### Searching among crystals that contain sulfur for a target mean nearest-neighbour distance

Which of 14 crystals that contain sulfur has a mean nearest-neighbour distance of 2.5900 Å, within 0.0200 Å, is settled here by calculating the candidates one after another with PET-MAD-S 1.6 in UPET.

The mean atomic mass is already known for every candidate and is listed below.

```
candidate          mean atomic mass (u)
TaNbS8 (P422)                     53.03
Ti3NiS6 (R-3)                     39.47
Zn3Cd3Te4SeS (Pm)                 96.23
CuInS2 (C2/m)                     60.62
YGeSbS4 (I-4m2)                   58.79
Na6LiAgS4 (C2/m)                  31.75
ZnAg2GeS4 (I-4)                   60.25
Cd3Se2S (Imm2)                    87.87
Al2CdS4 (I-4)                     42.09
Al4Cd2Se7S (R3m)                  65.54
CdAg2SnSe2S2 (P1)                 83.62
Hg5Te4S (R3m)                    154.54
GaAgSO (Pmm2)                     56.41
Mg5Cd3S8 (P-42m)                  44.70
```

Earlier results for crystals that contain sulfur show that those with a higher mean atomic mass mostly have a larger mean nearest-neighbour distance. This guides the choice among the candidates. A first calculation for Mg5Cd3S8 yields 2.4689 Å. The result is too low, so the next candidate should have a higher mean atomic mass: Al4Cd2Se7S, at 65.54 u, which gives 2.5392 Å. The last two results, joined by a straight line, point to a mean atomic mass of about 80.60 u. With 83.62 u, CdAg2SnSe2S2 comes closest of the remaining candidates. Its result is 2.4683 Å. Against the rule of thumb, CdAg2SnSe2S2 lands further from the target, which shows that mean atomic mass alone does not decide the outcome. The search goes on. To bring the value up, the next candidate is Zn3Cd3Te4SeS, whose mean atomic mass is higher at 96.23 u. The result is 2.5818 Å. Here the tolerance is met, and this crystal is the one that was looked for.